Finding the biaxial strain in the (001) plane that gives AlGaAg2Se4 (I-4) a chosen in-plane stress

At what biaxial strain in the (001) plane does the in-plane stress of AlGaAg2Se4 (I-4) reach 0.801 GPa, to within 0.090 GPa? We answer this with calculations using PBEsol in VASP. The choice is restricted to -1.6, -0.8, +0.8 and +1.6 %, since these are the only settings at which a run can be made.

The search opens with a run at -0.8 %, which gives -0.458 GPa. So far the value is too low. Physics gives a clear hint here: more stretching needs more tensile stress. Following that hint, we move to +1.6 % and obtain 0.845 GPa. That is close enough to the target of 0.801 GPa, so we stop.